Calculations with r2SCAN in VASP 6.6.1 are used to find the pressure that gives HfSnO4 (P-4m2) a minimum direct gap of 3.08 eV, with a tolerance of 0.02 eV. Runs are available at 0, 3, 6, 9 and 12 GPa and at no intermediate or further settings.

A first run at 0 GPa results in 2.77 eV. With the first run at the edge of the range giving too low a value, the search could only move in one direction. 3 GPa was therefore used next and gave 2.85 eV.

The straight line through the two most recent results crosses the target at about 11.6 GPa. At 12 GPa, the nearest setting available, the result is 3.08 eV. This meets the target: at 12 GPa, the value is 3.08 eV.